Finding the biaxial strain in the (0001) plane that gives K2NaCl3 (P-3m1) a wanted static permittivity

For K2NaCl3 (P-3m1), we look for the biaxial strain in the (0001) plane that brings the static permittivity to 6.46, within 0.06. Each setting is calculated with PBE, using VASP. Only the following settings can be run: -2.4, -1.2, 0, +1.2 and +2.4 %.

We start at -2.4 % and obtain 5.68. First run: extreme setting, value too low. Only the settings on one side remain, so 0 % comes next. Result: 6.27.

A linear estimate through the two latest runs points to about +0.8 %. Taking the nearest setting, +1.2 %, we obtain 6.49. With this, the target 6.46 is met within the tolerance. The search is complete.